We look for a crystal among 14 crystals that contain silver whose mean nearest-neighbour distance is 2.788 Å, to within 0.030 Å. Candidates are calculated one by one with r2SCAN in VASP.

For all candidates the mean atomic mass is already known. It is listed here.

| candidate | structure | mean atomic mass (u) |
|---|---|---|
| CuAgHgGeSe4 | I-4 | 95.1 |
| In2Ag2Te3S | C2 | 107.5 |
| InAgO2 | P6_3/mmc | 63.7 |
| Ag3Sb | P6_3/mmc | 111.3 |
| AlAgSeS | I2_12_12_1 | 61.5 |
| AgCl | rock salt | 71.7 |
| AgSbO3 | cubic perovskite | 55.5 |
| Ag4TeSeS4 | Cm | 76.6 |
| AgSbTe2 | P4_2/mmc | 121.2 |
| CdAg2SnSe4 | I-4 | 95.3 |
| Ag2Se | P2_1/c | 98.2 |
| Cu2AgRh | Heusler | 84.5 |
| Cu2AgGe | Heusler | 76.9 |
| Ag6AsPS6 | R3 | 67.5 |

We rely on a trend seen in earlier results for crystals that contain silver. Those with a higher mean atomic mass mostly have a larger mean nearest-neighbour distance.

The search begins with In2Ag2Te3S, and the result is 2.632 Å.

Since the value falls short of the target, AgSbTe2 was taken next because of its higher mean atomic mass of 121.2 u. The result is 2.972 Å.

The last two results, joined by a straight line, suggest a mean atomic mass of about 113.8 u. Among those left, Ag3Sb (111.3 u) is closest. The result is 2.784 Å.

This crystal meets the target of 2.788 Å, and the search stops after three runs.